Wanted is the biaxial strain in the (001) plane at which the maximum zone-centre phonon frequency without LO shift of SrTiO3 (cubic perovskite) comes to 579 cm⁻¹, give or take 6 cm⁻¹. The answer comes from calculations with PBE in VASP 6.6.1. The available settings are limited to -4.5, -3, -1.5 and 0 %.

At 0 %, the first calculation gives 509 cm⁻¹.
The first run used a setting at one end of the range. Its value was too low. Only settings on one side remain. The next run uses -3 %. It gives 583 cm⁻¹.
This is within the tolerance of the target. The search ends with two runs in total.
Interpolation between the runs puts exactly 579 cm⁻¹ at about -2.84 %.